Calculations (PBEsol, VASP) are used to find at which pressure the density of CoCu2SnSe4 (Fmm2) equals 6.046 g/cm³, to within 0.020 g/cm³. Calculations can be carried out at 0, 1.5, 3 and 4.5 GPa and at no other settings.

Run 1, at 0 GPa: 5.907 g/cm³.

The value so far is too low. Since pressure raises the density, the next setting was taken on the side this indicates: 1.5 GPa, which gave 6.032 g/cm³. The value is within the tolerance, and the search was stopped here, after two runs.